Selecting from films with (010) faces by minimum direct gap

This search identifies, among 11 films with (010) faces, a crystal whose minimum direct gap equals 1.2 eV within 0.1 eV, calculating one candidate at a time (r2SCAN, the unnamed code).

Earlier calculations give the mean nearest-neighbour distance of each candidate:

```
candidate	crystal structure	film	mean nearest-neighbour distance (Å)
HfNbO4(010)	Pmmn	7.2 Å	1.998
NbAlO4(010)	Pbcn	11.3 Å	1.831
LaSbO4(010)	Pbcn	19.4 Å	2.032
Ba3P4(010)	Fdd2	18.3 Å	2.650
Li3AlGa2Se3S3(010)	Cm	5.5 Å	2.354
Cd2Hg3Te3Se2(010)	Cm	9.2 Å	2.672
HfTiO4(010)	P2/c	11.2 Å	1.885
SnSiO4(010)	Cmmm	9.8 Å	1.842
Sn2Te5(010)	C2/m	4.3 Å	2.777
AlBN2(010)	Pmc2_1	5.0 Å	1.575
Al2GaInSbAs3(010)	Cm	6.2 Å	2.489
```

The choice is guided by earlier results for films with (010) faces: those with a larger mean nearest-neighbour distance mostly have a smaller minimum direct gap.

We start with LaSbO4(010), whose minimum direct gap comes out as 3.5 eV. To lower the result, the next candidate has a larger mean nearest-neighbour distance: Cd2Hg3Te3Se2(010) at 2.672 Å, yielding 1.2 eV. This is the crystal sought, found after two runs.